For W3MoTe3Se4S (Pm), the share of W replaced by Ti is sought at which the formation energy equals -0.45 eV/atom within a tolerance of 0.02 eV/atom. The calculations are done with PBE+D3(BJ) in GPAW. A run may be performed at each of the settings 0, 33.3, 66.7 and 100 %, but at no other setting.

Starting at 100 %, the calculation gives -0.78 eV/atom. The first run, at the extreme setting, gave a value that was too low, which leaves only one direction open. The run at 33.3 % comes next and yields -0.54 eV/atom. Taking the last two runs and assuming a straight line, the target is expected near 8 %. The nearest possible setting is 0 %, and it gives -0.45 eV/atom. This result is acceptable within the tolerance, which ends the search.